Here the question is at which share of In replaced by Al the mean nearest-neighbour distance of GaIn3P4 (Pm) comes to 2.370 Å (within 0.005 Å). Calculations with r2SCAN in the unnamed code provide the answer. Runs are available at 0, 33.3, 66.7 and 100 % and at no other settings.

At 0 %, the starting point, the result is 2.461 Å. Because the first run was already at a limit of the range and came out too high, the remaining choices all fall on one side. 33.3 % was next in line and produced 2.412 Å.

Following a straight line through the two most recent runs, we expect the target around 62 %. At 66.7 %, the nearest available setting, we obtain 2.384 Å. We are closer now but not there yet, so we went on to 100 % and found 2.367 Å. This is close enough to 2.370 Å to satisfy the tolerance, and the search stops at this point.

All of the runs described above are summarised in the following table, in chronological order.

\begin{tabular}{lr}
\hline
share replaced (\%) & mean nearest-neighbour distance (Å) \\
\hline
0 & 2.461 \\
33.3 & 2.412 \\
66.7 & 2.384 \\
100 & 2.367 \\
\hline
\end{tabular}